Search among 8 crystals of 5 elements for a mean nearest-neighbour distance of 2.1868 Å, tolerance 0.0200 Å. Each candidate run separately with PBEsol in VASP 6.6.1. Mean atomic mass for all candidates, known beforehand:

```
candidate,structure,mean atomic mass (u)
CsRbAgAuCl6,F-43m,73.6
Al2Ga5InSb2P6,Pm,59.2
Mg2WMoH4O10,P1,27.4
ZrHfCo4Si3Ge,Amm2,66.2
HfVNi4Pd2Ge4,I4mm,80.6
Ba4HfTi2SnO12,Amm2,56.7
Ba4TiNbSn2O12,I4/mmm,56.0
AlGaInSb2As,Pm,88.3
```

Among crystals of 5 elements, earlier results link a higher mean atomic mass to a larger mean nearest-neighbour distance in most cases. The choice follows this.

Run 1 is AlGaInSb2As. Its mean nearest-neighbour distance comes out at 2.5858 Å.

Over target, so lower mean atomic mass next. Candidate ZrHfCo4Si3Ge, mean atomic mass 66.2 u. Result: 2.3447 Å.

Linear estimate for mean atomic mass: 51.7 u. Ba4TiNbSn2O12 is closest among those left, with 56.0 u. Value 2.1857 Å.

The crystal we looked for is found. The search ends.